## Searching strontium-doped crystals for a set change in volume per atom

Among 12 strontium-doped crystals, the aim was a change in volume per atom of 0.92 % to within 0.20 %. Each candidate was calculated in turn with PBEsol in the unnamed plane-wave code.

Values of distance to the site's neighbours for all candidates were already available from earlier calculations:

```
candidate,crystal structure,defect,mean distance to neighbours (Å)
Ba2MgAs2,Cmc2_1,"Sr-doped, cell of 30 atoms",3.25
InSb,zinc blende,"Sr-doped, cell of 32 atoms",3.14
MoP,WC type,"Sr-doped, cell of 36 atoms",2.62
Ba7Ga4As9,Pmmn,"Sr-doped, cell of 40 atoms",3.22
CaAl2Ni3,P6/mmm,"Sr-doped, cell of 36 atoms",3.18
Th5Bi3,P6_3/mcm,"Sr-doped, cell of 32 atoms",3.30
ZrO2,P2_1/c,"Sr-doped, cell of 24 atoms",2.44
K2MgH4,I4/mmm,"Sr-doped, +3.6% biaxial strain in the (001) plane, cell of 63 atoms",2.61
La3NbO7,Pnma,"Sr-doped, cell of 44 atoms",2.55
Ba5Ga5Sn,P-6m2,"Sr-doped, cell of 33 atoms",3.50
ThPt2,cubic Laves,"Sr-doped, cell of 24 atoms",3.25
La3Ag4Sn4,Immm,"Sr-doped, cell of 33 atoms",3.33
```

The choice was guided by earlier results for strontium-doped crystals: a larger distance to the site's neighbours mostly went with a smaller change in volume per atom.

1. The search began with Sr-doped InSb, at 2.38 %.
2. The value exceeded the target, so we moved to a larger distance to the site's neighbours and took Sr-doped Ba5Ga5Sn (3.50 Å), which gave −0.61 %.
3. A straight line through the last two results put the target at a distance to the site's neighbours of about 3.32 Å. Of those left, Sr-doped La3Ag4Sn4 came nearest, at 3.33 Å, and gave 0.44 %.
4. The value fell short of the target, so we moved to a smaller distance to the site's neighbours and took Sr-doped ThPt2 (3.25 Å), which gave −0.10 %.
5. Sr-doped ThPt2 did not follow the rule of thumb, and its result moved away from the target. The distance to the site's neighbours was clearly not all that mattered, and we kept going. Since the result was too low, we chose Sr-doped CaAl2Ni3, with a smaller distance to the site's neighbours of 3.18 Å. It gave 0.88 %.

That matched the target of 0.92 %, so the search stopped after five runs.